# A target electron affinity among films with (100) faces that contain oxygen

We search 11 films with (100) faces that contain oxygen for an electron affinity of 4.767 eV, within 0.100 eV, calculating one candidate after another with PBEsol as implemented in Quantum ESPRESSO 7.5.

Earlier calculations give the band gap of each candidate, as listed below.

| candidate | crystal structure | film | band gap (eV) |
|---|---|---|---|
| LiSiNO(100) | Pca2_1 | 5.2 Å | 3.50 |
| Li2VAlO4(100) | Pmmn | 8.1 Å | 0.18 |
| SiO2(100) | P4_32_12 | 5.0 Å | 5.71 |
| VSnO4(100) | Cmmm | 13.0 Å | 0.23 |
| TaNbO5(100) | Pmn2_1 | 5.8 Å | 2.26 |
| Y2Si3N4O3(100) | P-42_1m | 3.8 Å | 2.60 |
| MgZn4O5(100) | I-4 | 10.8 Å | 1.15 |
| MgZnO2(100) | Pmmn | 6.0 Å | 0.98 |
| HfO2(100) | P4_2/nmc | 12.4 Å | 3.65 |
| Ba2CaB2O6(100) | C2/m | 8.4 Å | 3.08 |
| In2O3(100) | Pbcn | 15.9 Å | 0.96 |

Among films with (100) faces that contain oxygen, earlier results indicate that the band gap and the electron affinity tend to move in opposite directions. This is used to guide the choice. We begin with Y2Si3N4O3(100), whose electron affinity comes out as 2.436 eV. That is too low, so we turn to a crystal with a smaller band gap: VSnO4(100), whose band gap is 0.23 eV. It gives 6.309 eV. From a linear estimate based on the last two results, the target lies at a band gap of about 1.17 eV. Among those left, MgZn4O5(100) is nearest (1.15 eV) and gives 4.832 eV. That settles it: this is the crystal the search set out to find.